Problem: find one of 11 crystals that contain scandium with a band gap of 4.65 eV, allowing 0.20 eV. Calculations use PBE in GPAW 26.7.0, one candidate at a time. These calculations start from structures relaxed with PBEsol.

The table lists the known mean atomic mass of every candidate.

```
candidate,structure,mean atomic mass (u)
ScGa2InO6,R3,40
Sc2AlGaSe6,R3,66
ScBiO3,P4mm,60
Sr2ScNbO6,Amm2,41
Lu2ScAlO6,I4/m,52
LiScS2,R-3m,29
Mg2ScTa,Pmm2,69
ScAl2As3,P-6m2,54
LuScSi2O7,C2,35
ScAlBi2O6,P4/mmm,59
ScPO4,I4_1/amd,23
```

Among crystals that contain scandium, a higher mean atomic mass mostly goes with a smaller band gap, according to earlier results. The search uses this rule.

1. The first candidate is Sc2AlGaSe6. Its band gap comes out as 0.49 eV.
2. This is too low, so a crystal with a lower mean atomic mass is tried next: LuScSi2O7, whose mean atomic mass is 35 u. It gives 4.75 eV.

This is the required crystal. The search took two runs.